# Search for the strain along [001] under uniaxial stress that gives B8SbAsP6 (Amm2) the wanted minimum direct gap

Calculations with TM (VASP) were used to establish which strain along [001] under uniaxial stress brings the minimum direct gap of B8SbAsP6 (Amm2) to 0.72 eV, with a tolerance of 0.02 eV. Before these calculations, the structures had been relaxed with HSE06. At -3.6, -2.4, -1.2 and 0 %, and at no other setting, runs could be performed.

Starting at 0 %, the calculation yields 1.09 eV. At the outermost setting the value already exceeded the target, which leaves settings on one side only. Of these, -2.4 % is run next, with a result of 0.88 eV. Joining the last two runs by a straight line gives an estimate of about -4.2 %, and the closest setting that can be used, -3.6 %, gives 0.72 eV. The result meets the target of 0.72 eV within the tolerance, which ends the search.